Determination of the strain along [0001] under uniaxial stress that gives ScNi5 (P6/mmm) a prescribed density

Calculations with RPBE in VASP are used to find the strain along [0001] under uniaxial stress at which the density of ScNi5 (P6/mmm) comes to 7.130 g/cm³, allowing a deviation of 0.004 g/cm³. It should be understood that results can be obtained solely at -2.4, -1.6, -0.8 and 0 %.

The first run, at 0 %, gives 7.048 g/cm³. The next run uses −0.8 % and gives 7.077 g/cm³. This setting was chosen because the value so far was too low, and stretching a crystal usually lowers its density. A linear estimate from the last two results places the target near −2.26 %. The run is therefore made at −2.4 %, the closest setting available, and yields 7.132 g/cm³. The result is thus close enough to the target, and the search is complete after three runs.

The runs described above are listed below in the order in which they were carried out.

| strain (%) | density (g/cm³) |
|---|---|
| 0 | 7.048 |
| −0.8 | 7.077 |
| −2.4 | 7.132 |